## The effective electron mass of H7C11N (P2_1/c) as a function of pressure

The question is which pressure gives H7C11N (P2_1/c) an effective electron mass of 1.169 mₑ, within 0.020 mₑ. Runs at several settings with LDA in CP2K 2026.2 answer it. These calculations start from structures that had already been relaxed with HSE06+D3. For reference, the available settings are 0, 1, 2 and 4 GPa, and no others.

The first run, at 0 GPa, gives 1.574 mₑ. A value above the target at the outermost setting leaves settings on one side only. The next, 1 GPa, yields 1.398 mₑ. From the last two runs, a linear estimate gives roughly 2.3 GPa. The next run is at 2 GPa, the nearest available setting, with a result of 1.304 mₑ. A linear estimate from the last two runs puts the target near 3.4 GPa. The closest setting that can be used is 4 GPa, and it gives 1.180 mₑ. This falls within the tolerance, so the search is complete.

For reference, the runs above are collected below in the order they were made.

| pressure (GPa) | electron mass (mₑ) |
|---|---|
| 0 | 1.574 |
| 1 | 1.398 |
| 2 | 1.304 |
| 4 | 1.180 |